The band gap of WMoS4 (single layer) depends on the biaxial strain in its plane. Runs with LDA in GPAW 26.7.0 are used to find where it comes to 1.452 eV, within 0.020 eV. Runs can only be done at 0, +0.75, +1.5 and +2.25 %. Nothing in between is available.

Starting at 0 %, the calculation returns 1.852 eV. With the first run at an extreme setting giving too high a value, there was only one way to go, and +0.75 % was run next, giving 1.786 eV. The value moved toward the target without reaching it. Going further, to +2.25 %, gives 1.447 eV. The target of 1.452 eV is met within the tolerance, and the search finishes after three runs. Interpolation puts the setting for exactly 1.452 eV at roughly +2.228 %.